Matching a required estimated Vickers hardness among crystals of four elements

Which of 12 crystals of four elements has an estimated Vickers hardness of 3.88 GPa, within 0.10 GPa? The estimated Vickers hardness is calculated with PET-MAD-S 1.6 in UPET 0.3.1, one candidate at a time. The following table lists the bulk modulus for every candidate, taken from earlier calculations.

| candidate | bulk modulus (GPa) |
|---|---|
| Al2GaIn5Sb8 (Imm2) | 44.77 |
| GaInBSb3 (Imm2) | 57.77 |
| Si4Ge5Sn2C (Cm) | 76.41 |
| GaIn2Sb2As (Cm) | 48.14 |
| Ga3InSb2P2 (R3m) | 58.46 |
| In2BSb2As (Pm) | 56.69 |
| AlInSbAs (P3m1) | 53.44 |
| Ga4Sb2AsP (P3m1) | 58.24 |
| Al3In3Sb5P (P3m1) | 49.77 |
| Al6As3P2N (Cm) | 82.43 |
| AlGa2AsN2 (C222_1) | 132.76 |
| Al2Ga2SbAs3 (P3m1) | 62.78 |

Among crystals of four elements, a higher bulk modulus has mostly gone with a higher estimated Vickers hardness in earlier results, and the search uses this as a guide. The calculation for Si4Ge5Sn2C comes first and yields 6.58 GPa. Too high, so the search moves to a lower bulk modulus. The choice is GaIn2Sb2As, with 48.14 GPa, which gives 3.87 GPa. This crystal meets the target of 3.88 GPa within the tolerance and is the one that was looked for.